**Target surface energy within films with (100) faces**

Calculations with PET-OMat-S+D3(BJ) in UPET 0.3.1, one candidate at a time, look for a surface energy of 2.33 J/m² within 0.07 J/m² among 11 films with (100) faces.

The mean nearest-neighbour distance of the candidates, from earlier calculations:

```
candidate         crystal structure    film  mean nearest-neighbour distance (Å)
AlGa2SbAs2(100)               I-4m2   6.3 Å                                2.501
Al3Ga2As3P2(100)               Imm2   4.0 Å                                2.363
K4NaCl5(100)                   C2/m  19.1 Å                                2.968
GaInAg2Se4(100)                 I-4  15.0 Å                                2.479
MgSiN2(100)                  Pna2_1  13.3 Å                                1.789
K2NiAs2(100)                   Cmcm   9.6 Å                                2.721
NbP(100)                     I4_1md   8.4 Å                                2.475
Al4GaAs5(100)                  Imm2   6.0 Å                                2.447
In2PN(100)                   Pmn2_1   7.6 Å                                2.232
ZrO2(100)                  P4_2/nmc   5.3 Å                                2.069
Hg5Te3Se2(100)                   C2  20.5 Å                                2.670
```

Among films with (100) faces, those with a larger mean nearest-neighbour distance have mostly had a lower surface energy in earlier results, which guides the search. First candidate: AlGa2SbAs2(100), 0.81 J/m². Below the target, so a smaller mean nearest-neighbour distance is tried next. ZrO2(100), at 2.069 Å, gives 1.98 J/m². Since the target is undershot, the next candidate is MgSiN2(100), whose mean nearest-neighbour distance is smaller at 1.789 Å, and it returns 2.34 J/m². This crystal is the one looked for, and the search ends here.